Which of 12 point defects in crystals that contain magnesium has a substitution energy of 4.817 eV, within 0.200 eV? To find out, we calculate the substitution energy for one candidate after another with r2SCAN in the unnamed code. For each candidate, the change in volume per atom is known from earlier work, and the table below summarises it.

```
candidate   crystal structure                      defect  change in volume (%)
MgSiO3                   C2/c  Sb-doped, cell of 60 atoms                   2.8
Mg2GeO4                spinel  In-doped, cell of 56 atoms                   2.2
Mg3Zn2CdO6               P31m  Cu-doped, cell of 36 atoms                  -0.1
MgZnSe2                   R3m  Al-doped, cell of 28 atoms                   1.8
MgGeN2                 Pna2_1  Sn-doped, cell of 32 atoms                   2.2
MgGaInO4                  R3m  Pb-doped, cell of 28 atoms                   2.3
MgSe              zinc blende  Cd-doped, cell of 54 atoms                   0.3
Mg2Si2AsP3                 C2  Sb-doped, cell of 64 atoms                   0.8
MgZn3Hg2S6                 Cm  Ga-doped, cell of 24 atoms                   1.7
MgTi2O5                  Cmcm   S-doped, cell of 48 atoms                   2.4
MgMoO4                   C2/m  Ta-doped, cell of 24 atoms                   1.0
Mg3WN4                 Pmn2_1  Ta-doped, cell of 32 atoms                   0.7
```

Earlier results for point defects in crystals that contain magnesium show that those with a larger change in volume per atom mostly have a higher substitution energy, and this guides which candidate to try next.

1. A first calculation for Ta-doped MgMoO4 gives a substitution energy of -0.014 eV.
2. Because the result is too low, we choose Sb-doped MgSiO3 next, whose change in volume per atom of 2.8 % is larger. Its value is 6.940 eV.
3. A straight line through the last two results puts the target at a change in volume per atom of about 2.3 %. Of the remaining candidates, Pb-doped MgGaInO4 comes nearest with 2.3 %, and it gives 2.740 eV.
4. Drawing a straight line through the two latest results suggests a change in volume per atom of roughly 2.5 %. The closest remaining crystal is S-doped MgTi2O5, at 2.4 %, which yields 4.801 eV.

This crystal meets the tolerance, and the search closes after four runs.